For LaFeO3 (R-3c), the pressure is sought at which the density equals 7.390 g/cm³ within 0.030 g/cm³. All runs use PBEsol in CP2K 2026.2. Runs exist for 0, 4, 8 and 12 GPa only.

The first run, at 0 GPa, gives 7.034 g/cm³. It is known that pressure raises the density. With the current value too low, the next run uses 4 GPa and yields 7.258 g/cm³. A straight line through the last two runs reaches the target at about 6.4 GPa. The nearest available setting is 8 GPa, which gives 7.410 g/cm³. The search is complete after three runs, since the result lies within the tolerance.